The task is to find which of 9 crystals of space group Cmmm has a Young's modulus of 295.69 GPa, within 6.00 GPa. We shall calculate the Young's modulus with MACE-MPA-0 in MACE, taking one candidate after another. Earlier calculations give the volume per atom for every candidate, as shown here.

```
candidate     volume per atom (Å³)
Mn3Cd2Re3Ge4                  17.7
ScAsO4                        11.0
TaNbO4                        12.1
SnPb5Se2S4                    27.9
ScNbO4                        12.3
GdCoNi4                       13.8
HfTaNb2C4                     11.6
Ni3Pd                         12.2
ZrSiO4                        10.5
```

Among crystals of space group Cmmm, a larger volume per atom has mostly gone with a lower Young's modulus in earlier results, and this helps us decide what to try next.

The search starts with SnPb5Se2S4, for which we obtain 55.92 GPa. Too low. Following the rule of thumb, we move to a smaller volume per atom and try Mn3Cd2Re3Ge4 (17.7 Å³), which gives 145.53 GPa. The result is below the target, so the next candidate should have a smaller volume per atom. We choose ScAsO4, with 11.0 Å³, and get 235.35 GPa. Since the value is too low, we look for a smaller volume per atom. ZrSiO4 has 10.5 Å³, and its result is 298.78 GPa. That falls within the tolerance, so the search among the crystals is complete.